Suppose we want a crystal with a volume per atom of 12.9 Å³, give or take 0.2 Å³, among 11 crystals of space group I4_1/amd. We calculate the volume per atom of the candidates one by one with PBE+U, using VASP 6.6.1. We do not need to calculate the mean atomic mass, because it is already known for all candidates, and the table lists it.

| candidate | mean atomic mass (u) |
|---|---|
| MnPd2O4 | 47.40 |
| GaCo2O4 | 35.94 |
| Cr2Sn2O7 | 41.22 |
| EuAg2O2 | 79.94 |
| GdPbBi | 191.14 |
| Fe2Sb2O7 | 42.47 |
| Ni2AsO5 | 34.04 |
| GdFe9Ge2 | 67.09 |
| Co2Hg2OF6 | 59.00 |
| Zn2Co2OF6 | 34.42 |
| GdMnSi2 | 67.09 |

Our choice was guided by earlier results for crystals of space group I4_1/amd, which show that those with a higher mean atomic mass mostly also have a larger volume per atom. The first candidate is Cr2Sn2O7, and its volume per atom comes out as 11.8 Å³. We need to bring the value up, so the next crystal should have a higher mean atomic mass. We pick MnPd2O4 (47.40 u) and get 12.5 Å³. Since we are below the target, we look for a higher mean atomic mass. For Co2Hg2OF6 it is 59.00 u, and the result is 13.6 Å³. In all, three runs were made. Read together with the rule behind the search, their results put the mean atomic mass of the wanted crystal between 47.40 u and 59.00 u. No remaining candidate has a mean atomic mass in that range, so the search ends without a result. The closest was MnPd2O4, at 12.5 Å³.